Tuning the minimum direct gap of ZnCdSn2O6 (R3) by biaxial strain in the (10-10) plane

Target: a minimum direct gap of 1.139 eV for ZnCdSn2O6 (R3), within 0.008 eV. Calculations with PBEsol in VASP search over biaxial strain in the (10-10) plane. Available settings for runs: 0, +1, +2 and +3 %, and none in between.

The search starts at 0 % and gets 1.279 eV.

The first run used the extreme setting and gave a value that is too high, so only settings on one side remain. The next is +2 %, which gives 1.144 eV.

That meets the target of 1.139 eV within tolerance. The search stops here, after two runs.